Finding the biaxial strain in the (001) plane that gives Si9Ge (I-4) a target minimum direct gap

Target: a minimum direct gap of 1.54 eV for Si9Ge (I-4), within 0.02 eV. The setting varied is biaxial strain in the (001) plane, and each run is carried out with HSEsol in VASP 6.6.1. All structures were first relaxed with PBEsol and then used unchanged in the calculations. The permitted settings are fixed at -2.4, -1.6, -0.8 and 0 %, and no other values can be requested.

At 0 %, the initial run yields 1.78 eV. The first run used a setting at the end of the available range, and its result was too high. Only settings on one side therefore remain, and the next to try is -0.8 %, which gives 1.66 eV.

A linear estimate from the last two results puts the target at roughly -1.60 %, so the next run is at -1.6 %. It gives 1.54 eV. The result is close enough to 1.54 eV, and the search stops here after three runs.